At what share of Sr replaced by Ca does the formation energy of Sr6GeSnO2 (P4/mmm) reach −1.580 eV/atom, within 0.007 eV/atom? Calculations with SevenNet-0 in SevenNet answer this. Calculations can be done for 0, 16.7, 66.7, 83.3 and 100 % and for no other setting.

Start at 83.3 %. This gives −1.605 eV/atom.

The result lies below the target. Which way to move is not yet clear, so a second run follows at 100 %. It gives −1.632 eV/atom.

The linear estimate from the last two runs is about 68 %. We take 66.7 %, the nearest available, and obtain −1.577 eV/atom.

The target is −1.580 eV/atom, and this result lies within the tolerance. We stop here.